Screening crystals that contain strontium for a target mean nearest-neighbour distance

Calculations with r2SCAN in the unnamed plane-wave code are run on one candidate at a time to find which of 15 crystals that contain strontium has a mean nearest-neighbour distance of 2.785 Å, within 0.040 Å.

Each candidate's mean atomic mass is known in advance:

| candidate | structure | mean atomic mass (u) |
|---|---|---|
| SrLi2SnS4 | I-42m | 44 |
| SrCuO2 | Cmcm | 46 |
| SrCuO2 | P4/mmm | 46 |
| BaSrHf2O6 | Pmm2 | 68 |
| SrTiO3 | cubic perovskite | 37 |
| SrCuGe3 | I4mm | 74 |
| SrMg2AlIn | I4mm | 56 |
| Sr2In2O5 | Ima2 | 54 |
| SrZrAl2O6 | R32 | 33 |
| SrZn4Cu | Cmmm | 69 |
| SrCdSnH2 | P3m1 | 64 |
| Sr3Bi2O8 | R-3m | 62 |
| Sr2AlGaGe2 | Pmm2 | 70 |
| BaSrNb2O6 | P4/mmm | 51 |
| NaSrHg2 | Heusler | 128 |

In crystals that contain strontium, as earlier results show, a larger mean nearest-neighbour distance mostly accompanies a higher mean atomic mass. The search uses this as a guide.

First comes BaSrNb2O6. Its mean nearest-neighbour distance is 2.200 Å.

That is too low. The next candidate has a higher mean atomic mass: Sr2AlGaGe2 (70 u), which gives 2.784 Å.

That matches the target of 2.785 Å within the tolerance, so this is the crystal looked for, found after two runs.